In this example we wanted to know at which biaxial strain in the (100) plane the mean nearest-neighbour distance of Sr2VO4 (I4/mmm) reached 2.104 Å, within 0.001 Å. We answered this with MACE-MPA-0 calculations in MACE 0.3.16. We restricted ourselves to -1.5, -1, -0.5 and 0 %, because no calculations could be carried out at any other setting.

The first run, at 0 %, gave 2.124 Å. We were too high at this stage. Since stretching a crystal usually moves its atoms apart, we moved to −1 %, on the side that should correct this. That run gave 2.110 Å. From the last two points, a straight line gave about −1.43 % for the target. The nearest available setting was −1.5 %. It gave 2.104 Å. The value lay within the tolerance, and the search was complete after three runs.